Share of Se replaced by S as a control on the film height of WSe2 (single layer)

Using PET-MAD-S 1.6 in UPET, we look for the share of Se replaced by S that brings the film height of WSe2 (single layer) to 3.419 Å, allowing a tolerance of 0.001 Å. Calculations are available only at the following settings: 0, 25, 50, 75 and 100 %.

At 25 %, the initial run returns 3.730 Å. The value is too high, but with only one point the direction is unclear. A run at 0 % gives 3.733 Å. Since the value moved in the wrong direction, we turn to 50 %, on the opposite side, which gives 3.426 Å. The change was in the right direction but too small, so we go on to 100 % and obtain 3.417 Å. Because the target falls between the results at 50 % and 100 %, the next choice is 75 %, lying in between, which returns 3.419 Å. This meets the target of 3.419 Å within the tolerance, which concludes the search after five runs.

All runs mentioned in this section appear in the table below, listed chronologically.

```
share replaced (%)  height (Å)
25                       3.730
0                        3.733
50                       3.426
100                      3.417
75                       3.419
```